# Target minimum direct gap for AlInS3 (P6_3/mmc): a scan over biaxial strain in the (10-10) plane

At which biaxial strain in the (10-10) plane does AlInS3 (P6_3/mmc) have a minimum direct gap of 1.22 eV, to within 0.01 eV? We address this with PBEsol calculations in GPAW. Only the settings -2, -1, 0, +1 and +2 % were available for the runs.

A first calculation at 0 % returns 1.09 eV.

The target is higher than this. A second point at +1 % is taken to find the direction. It returns 1.02 eV.

A straight line through the last two runs reaches the target at about -1.9 %. The nearest available setting is -2 %. It gives 1.21 eV.

The tolerance is met, and the search stops after three runs.